We are given 8 crystals of space group P-43m that contain tellurium and wish to find one whose effective electron mass lies within 0.005 mₑ of 0.217 mₑ. The effective electron mass is computed for a single candidate at a time, with LDA in VASP 6.6.1. The table below gives the band gap of each candidate, taken from earlier calculations.

| candidate | band gap (eV) |
|---|---|
| Na2Zn3Te4 | 1.0 |
| Zn4Te3Se | 1.0 |
| Li2Zn3Te4 | 1.4 |
| NaLiZn3Te4 | 1.0 |
| Na2Cd3Te4 | 0.9 |
| Na2Mg3Te4 | 2.1 |
| Na5Li3Te4 | 2.4 |
| Na2Ca3Te4 | 2.8 |

We are guided by earlier results for crystals of space group P-43m that contain tellurium: within this group, a larger band gap mostly goes with a larger effective electron mass.

Starting with Zn4Te3Se, the calculation gives 0.088 mₑ.

That is too low, so we turn to a crystal with a larger band gap: Na2Mg3Te4, whose band gap is 2.1 eV. It gives 0.178 mₑ.

A linear estimate from the last two results points to a band gap of roughly 2.6 eV. Among those not yet tried, Na2Ca3Te4 lies nearest with 2.8 eV, and we obtain 0.310 mₑ.

From a linear estimate, a band gap of about 2.3 eV should hit the target. Of the remaining crystals, Na5Li3Te4 is closest at 2.4 eV, and its result is 0.217 mₑ.

This is the crystal that meets the target of 0.217 mₑ, and we stop after four runs.